# Searching crystals that contain iodine for a target Debye temperature

Which of 9 crystals that contain iodine has a Debye temperature of 419.6 K, within 4.0 K? We calculate the Debye temperature with PBEsol in the unnamed plane-wave code, one candidate after another. The table below collects the mean nearest-neighbour distance of every candidate from earlier calculations.

| candidate | mean nearest-neighbour distance (Å) |
|---|---|
| MgZr2IN3 (P4/mmm) | 2.2993 |
| AlI (NiAs type) | 3.2120 |
| Cs2ZrI6 (Fm-3m) | 3.1194 |
| RbPbI3 (Cmcm) | 3.2819 |
| PdPtI4 (Pc) | 2.6023 |
| CsK3I2Cl2 (I4/mmm) | 3.3788 |
| Bi4IBr3O4 (Pm) | 2.4859 |
| Cs4ZrHfI12 (R-3m) | 3.1119 |
| BaInIO2 (Cmcm) | 2.4281 |

For crystals that contain iodine, earlier results link a larger mean nearest-neighbour distance to a mostly lower Debye temperature, and the search relies on this link.

1. Our first calculation, for AlI, gives a Debye temperature of 144.4 K.
2. We continue with MgZr2IN3, whose mean nearest-neighbour distance is smaller at 2.2993 Å, because the last result is too low. This yields 417.8 K.

The result matches the target within the tolerance, which identifies this crystal as the one sought.